Finding the biaxial strain in the (0001) plane that gives ScGa2InO6 (R3) a chosen band gap

For ScGa2InO6 (R3), we search for the biaxial strain in the (0001) plane that brings the band gap to 2.406 eV, allowing a deviation of 0.020 eV. All runs use PBE in SIESTA. Only the following settings are available for runs: 0, +1, +2 and +3 %.

A first calculation at 0 % yields 2.519 eV.

The result at the extreme setting exceeds the target, which leaves settings on a single side. Of these, +1 % is the next to run, and it returns 2.397 eV.

This result is close enough to the target of 2.406 eV, and we stop here after two runs.